The question was at which share of Cd replaced by Hg the effective electron mass of Cd2PbTe2Se (Cm) reaches 0.154 mₑ, within 0.008 mₑ. It was answered by calculations with PBEsol in VASP 6.6.1. Runs can only be carried out at the following settings: 0, 25, 50, 75 and 100 %.

At 50 %, the first run gave 0.210 mₑ. Too high a value was obtained, and one run does not show which way to go. A second run at 75 % gave 0.199 mₑ. Going further in the same direction, a run at 100 % was made, giving 0.155 mₑ. This agrees with the target of 0.154 mₑ within the tolerance. In total, three runs were made.